# Finding the biaxial strain in the (0001) plane that gives Sr2CaO3 (P-3m1) a chosen strain normal to the plane

For Sr2CaO3 (P-3m1), the strain normal to the plane should reach -1.1 %, within 0.2 %. The biaxial strain in the (0001) plane needed is found with rigid-ion Morse in LAMMPS. Calculations are available only at -2.4, -1.2, +1.2 and +2.4 %.

At -1.2 %, the first run gives 1.2 %. +1.2 % comes next and gives -1.2 %. It was chosen because the value so far is too high and a crystal that is stretched in a plane usually gets thinner across it. This is within the tolerance, so the search ends after two runs.